## Picking one of the single layers by its electron affinity

We want to find, among 9 single layers, one with an electron affinity of 3.574 eV, give or take 0.100 eV. I calculate the electron affinity with HSE06@PBE in GPAW 26.7.0 for one candidate after the other. I should mention that the geometries were relaxed with r2SCAN+D3(BJ) before these calculations were done.

For reference, these are the band gaps of the candidates, known from earlier calculations:

```json
[
  {"candidate": "CdGeBr6", "band gap (eV)": 2.61},
  {"candidate": "CdI2", "band gap (eV)": 3.33},
  {"candidate": "CaH2O2", "band gap (eV)": 5.38},
  {"candidate": "Nb2SeS3Br4", "band gap (eV)": 2.29},
  {"candidate": "MgZnI4", "band gap (eV)": 2.97},
  {"candidate": "GeSn3Se8", "band gap (eV)": 1.10},
  {"candidate": "YCl3", "band gap (eV)": 6.64},
  {"candidate": "MoTe4Br", "band gap (eV)": 1.59},
  {"candidate": "LaI3", "band gap (eV)": 5.14}
]
```

What helps here is that, for single layers, earlier results show a larger band gap mostly going with a smaller electron affinity. I picked candidates on that basis. First came CaH2O2. Its electron affinity came out at 0.965 eV. Since the result is below the target, I moved to a smaller band gap and took MoTe4Br (1.59 eV), which gave 3.805 eV. Drawing a straight line through the last two results, the target should lie near a band gap of 1.90 eV. The closest remaining candidate is Nb2SeS3Br4 (2.29 eV), which gave 3.614 eV. Since that is close enough to 3.574 eV, this crystal is the one the search was meant to find, and the search ends after three runs.